## Searching crystals of three elements for a target minimum direct gap

Question: which of 13 crystals of three elements reaches a minimum direct gap of 5.3 eV, within 0.2 eV? Candidates are taken one by one and calculated with HSEsol in the unnamed plane-wave code. Before these calculations, the structures had been relaxed with r2SCAN. Below, the candidates are listed with their known mean atomic masses.

```
candidate     structure  mean atomic mass (u)
Zr3TiO8          P4/mmm                    37
TiSi2O6            C222                    22
HfGe2N4             R3m                    54
MgZn4O5            C2/m                    37
YCN                C2/m                    38
Zr4HfO10           R-3m                    47
ScAlN2             C2/m                    25
NiRuSi2          Pmn2_1                    54
CdGeAs2           I-42d                    84
Zr3SiO8          P4/mmm                    36
In3As2P            P3m1                    88
LaNiBi     half-Heusler                   136
MgTiO3              R-3                    24
```

Among crystals of three elements, a higher mean atomic mass has mostly gone with a smaller minimum direct gap in earlier results. The search uses this to pick candidates. For ScAlN2, the first candidate, the result is 2.3 eV. Below the target. Next is TiSi2O6, with a mean atomic mass of 22 u, which is lower. The calculation gives 6.1 eV. The result is too high. We move to a crystal with a higher mean atomic mass, MgTiO3 (24 u), which gives 5.3 eV. Since this lies within the tolerance, the search ends with this crystal.